The aim is to find the share of Te replaced by Se at which the lattice parameter c of Bi2Te2S (R-3m) comes to 10.34 Å, within 0.02 Å, using HSE06+D3 calculations in VASP. The accessible settings are limited to 0, 25, 50, 75 and 100 %, and no intermediate values can be run.

The search starts at 100 %, which gives 10.00 Å. Because the opening run used the extreme setting and fell short of the target, the remaining options all lie on one side of it. Next in line is 50 %, with a result of 10.22 Å. The last two runs, joined by a straight line, put the target near 23 %. 25 % is the closest available setting and gives 10.35 Å. That result lies within the tolerance, so the search stops here after three runs.